Sought is the crystal among 14 crystals of space group P-4 with a band gap of 1.339 eV, within 0.100 eV. The band gap is calculated one candidate at a time with PBEsol in VASP 6.6.1.

From previous calculations, the formation energy is available for each candidate. These values are given below.

| candidate | formation energy (eV/atom) |
|---|---|
| Sc3In5N8 | −0.651 |
| Mg5Cd3S8 | −1.116 |
| ZnSnSbAs | −0.060 |
| Ta3VS10 | −0.601 |
| Sr3CaTi2Pb2O12 | −2.505 |
| TaNb2VO10 | −2.656 |
| CdPbAsP | 0.101 |
| ZrSnSe2S2 | −0.650 |
| Ge3SnSe8 | −0.231 |
| NaLi3Ga4S8 | −1.005 |
| Na6AsPS8 | −0.839 |
| TaNb2BiO10 | −2.180 |
| TiSi3O8 | −2.909 |
| La2Y2Sc3AlO12 | −3.500 |

Among crystals of space group P-4, a higher formation energy has mostly been found together with a smaller band gap in earlier calculations, and the search is guided accordingly. For ZrSnSe2S2, the first candidate, the band gap comes out as 0.981 eV. Since the value is too low, NaLi3Ga4S8 is calculated next for its lower formation energy of −1.005 eV/atom. The result is 2.918 eV. A linear estimate from the last two results places the target near a formation energy of −0.716 eV/atom. The closest remaining candidate, Sc3In5N8 at −0.651 eV/atom, yields 1.391 eV. With three runs made in total, this crystal is identified as the one sought.